## Determination of the strain along [001] under uniaxial stress that yields a target volume per atom in BaSrZrTiO6 (Pmm2)

Using ABINIT at the PBE level, we search for the strain along [001] under uniaxial stress at which the volume per atom of BaSrZrTiO6 (Pmm2) equals 14.05 Å³ within 0.01 Å³. In the present work, only the settings -1.5, -0.75, 0, +0.75 and +1.5 % were accessible to calculation.

At 0 %, the first result is 13.93 Å³. The value obtained so far is too low. Since stretching a crystal usually gives it more volume, the next run used +1.5 %, which gave 14.05 Å³. The result agrees with the target of 14.05 Å³ within the tolerance, which concludes the search.